Searching crystals that contain oxygen for a chosen shear modulus

Which of 13 crystals that contain oxygen had a shear modulus of 65.7 GPa, within 2.0 GPa? The shear modulus was calculated for one candidate at a time with rigid-ion Morse in LAMMPS.

The table below shows the volume per atom for every candidate, taken from earlier calculations.

\begin{tabular}{lrr}
\hline
candidate & structure & volume per atom (Å³) \\
\hline
SnO2 & fluorite & 10.87 \\
Li2ZrSiO5 & P4/nmm & 10.90 \\
ZrO2 & C2/m & 15.06 \\
ScAlO3 & R3c & 10.04 \\
Zn2Ni3O5 & R-3m & 9.14 \\
MgSc2O4 & R3m & 12.53 \\
Mg2TiSiO6 & Cm & 10.99 \\
Ca2TiSnO6 & Fm-3m & 12.14 \\
SnO2 & Pbca & 12.43 \\
BaZr2O5 & C2/m & 15.35 \\
TiMnNiO4 & Imma & 11.14 \\
Ba3Ti2SnO9 & P-3m1 & 13.21 \\
Ba3Zr2TiO9 & P4/mmm & 14.17 \\
\hline
\end{tabular}

For crystals that contain oxygen, earlier results suggested that a larger volume per atom usually meant a lower shear modulus, so the search followed that lead.

1. The first candidate was SnO2 (Pbca), with a shear modulus of 95.2 GPa.
2. That was too high, so the next candidate had a larger volume per atom: BaZr2O5, with 15.35 Å³. It gave 66.5 GPa.

This was the crystal in question, since its value lay within the tolerance of the target.